### Finding a crystal with a chosen ionisation energy among films with (100) faces

Here we search among 14 films with (100) faces for an ionisation energy of 8.1 eV. A result within 0.1 eV counts as a match. We calculate the candidates one after another with r2SCAN in the unnamed code.

Here are the candidates together with their mean nearest-neighbour distances, taken from earlier calculations.

```json
[
  {"candidate": "Ag3AsS4(100)", "crystal structure": "Pmn2_1", "film": "11.6 Å", "mean nearest-neighbour distance (Å)": 2.300},
  {"candidate": "ScPO4(100)", "crystal structure": "I-4", "film": "5.7 Å", "mean nearest-neighbour distance (Å)": 1.607},
  {"candidate": "TaVO5(100)", "crystal structure": "Pmn2_1", "film": "3.8 Å", "mean nearest-neighbour distance (Å)": 1.751},
  {"candidate": "LaBiTeO2(100)", "crystal structure": "I4mm", "film": "6.1 Å", "mean nearest-neighbour distance (Å)": 2.448},
  {"candidate": "BaSrCa2Sb2O(100)", "crystal structure": "I4mm", "film": "4.8 Å", "mean nearest-neighbour distance (Å)": 2.712},
  {"candidate": "BaLi2GeS4(100)", "crystal structure": "I-42m", "film": "13.4 Å", "mean nearest-neighbour distance (Å)": 2.397},
  {"candidate": "HfO2(100)", "crystal structure": "P2_1/c", "film": "5.0 Å", "mean nearest-neighbour distance (Å)": 1.989},
  {"candidate": "ZnP2(100)", "crystal structure": "Pna2_1", "film": "13.8 Å", "mean nearest-neighbour distance (Å)": 2.228},
  {"candidate": "SiC(100)", "crystal structure": "C2/m", "film": "10.0 Å", "mean nearest-neighbour distance (Å)": 1.723},
  {"candidate": "MgGa2SiN4(100)", "crystal structure": "I-42m", "film": "9.1 Å", "mean nearest-neighbour distance (Å)": 1.815},
  {"candidate": "TiSiO4(100)", "crystal structure": "Cmmm", "film": "15.7 Å", "mean nearest-neighbour distance (Å)": 1.788},
  {"candidate": "HfSnO4(100)", "crystal structure": "Cmmm", "film": "13.6 Å", "mean nearest-neighbour distance (Å)": 2.022},
  {"candidate": "Mg2AlAgS4(100)", "crystal structure": "I-42m", "film": "8.5 Å", "mean nearest-neighbour distance (Å)": 2.293},
  {"candidate": "In2CuAsSe2(100)", "crystal structure": "I-4m2", "film": "4.2 Å", "mean nearest-neighbour distance (Å)": 2.483}
]
```

Among films with (100) faces, a larger mean nearest-neighbour distance mostly goes together with a lower ionisation energy, as earlier results show. This gives us a useful hint for choosing the next candidate.

We begin the search with Mg2AlAgS4(100). The result is 6.5 eV.

Too low. So the next pick has a smaller mean nearest-neighbour distance. HfO2(100), with 1.989 Å, gives 7.6 eV.

A straight line through the last two results puts the target at a mean nearest-neighbour distance of about 1.851 Å. Of the candidates left, MgGa2SiN4(100) comes nearest, with 1.815 Å, and it gives 6.1 eV.

This is further from the target than before, which the rule of thumb did not predict for MgGa2SiN4(100). Clearly, other things besides the mean nearest-neighbour distance play a part. We keep searching. Since the value is too low, a crystal with a smaller mean nearest-neighbour distance is chosen next. This is ScPO4(100), with 1.607 Å, and it gives 8.1 eV.

ScPO4(100) meets the target with 8.1 eV. The search took four runs.